### A crystal of specified change in volume per atom from chlorine-doped crystals

The 14 chlorine-doped crystals are searched for a change in volume per atom of 4.5 %, within 0.2 %, by calculating one candidate at a time with r2SCAN in the unnamed code. Earlier calculations provide the distance to the site's neighbours of every candidate, listed below.

| candidate | crystal structure | defect | mean distance to neighbours (Å) |
|---|---|---|---|
| Ir3S8 | R-3 | Cl-doped, cell of 33 atoms | 2.505 |
| HfCu2Se3 | C2/m | Cl-doped, cell of 24 atoms | 2.885 |
| Mg2ZnO3 | P-3m1 | Cl-doped, cell of 24 atoms | 2.388 |
| LiF | rock salt | Cl-doped, cell of 54 atoms | 2.218 |
| ThN | rock salt | Cl-doped, cell of 32 atoms | 2.745 |
| ZnAlNO | Pmc2_1 | Cl-doped, cell of 32 atoms | 2.316 |
| TiNbS4 | Cmmm | Cl-doped, cell of 24 atoms | 2.747 |
| Ga4SnSb2Te | I-42m | Cl-doped, cell of 32 atoms | 2.808 |
| Cd5Te2SeS2 | R3m | Cl-doped, cell of 30 atoms | 2.858 |
| Ni2SiO4 | spinel | Cl-doped, cell of 28 atoms | 2.116 |
| Ag2HgSnSe2S2 | C2 | Cl-doped, cell of 32 atoms | 3.032 |
| Ga2S3 | Cc | Cl-doped, cell of 30 atoms | 2.340 |
| Hf2TiNbC4 | C2/m | Cl-doped, cell of 32 atoms | 2.508 |
| ZnHgS2 | P6_3mc | Cl-doped, cell of 32 atoms | 2.784 |

The choice is guided by earlier results for chlorine-doped crystals: where the distance to the site's neighbours is larger, the change in volume per atom is mostly smaller.

First candidate: Cl-doped Ir3S8, giving 0.9 %. This is too low, so a crystal with a smaller distance to the site's neighbours comes next: Cl-doped Ni2SiO4, with 2.116 Å. It gives 5.1 %. The last two results, joined by a straight line, reach the target at a distance to the site's neighbours of about 2.172 Å. Of the remaining crystals, Cl-doped LiF with 2.218 Å is closest. It gives 4.5 %. The result is within the tolerance, and this crystal is the one sought.